The task is to find a crystal with a longitudinal speed of sound of 3.947 km/s, within 0.100 km/s, among 11 crystals that contain calcium. Calculations run one by one with HSE06 in the unnamed code.

Already available for all candidates: the mean atomic mass.

```
candidate      structure  mean atomic mass (u)
Ca2Ti2O5          P4/mmm                    28
BaSr3CaO5             Cm                    52
BaCa3Sb2O           I4mm                    74
BaSrCa2Sb2O         Imm2                    81
BaCaLi2Bi2         P-3m1                   102
Ba2SrCaLi4Bi4       C2/m                   106
Ca2MgHg3O6          C2/m                    67
Ca6SiGeO2         P4/mmm                    37
CaMnF6             Fm-3m                    26
Ba4CaO5             I4/m                    67
CaMg2Hg3O6          C2/m                    66
```

For crystals that contain calcium, earlier results link mean atomic mass and longitudinal speed of sound. A higher mean atomic mass mostly means a lower longitudinal speed of sound. The next candidate is chosen on that basis. BaCa3Sb2O is calculated first. It gives 4.126 km/s. That is too high. Next comes a crystal with a higher mean atomic mass: BaSrCa2Sb2O, at 81 u. It gives 3.971 km/s. This is the crystal that was looked for. The search ends here.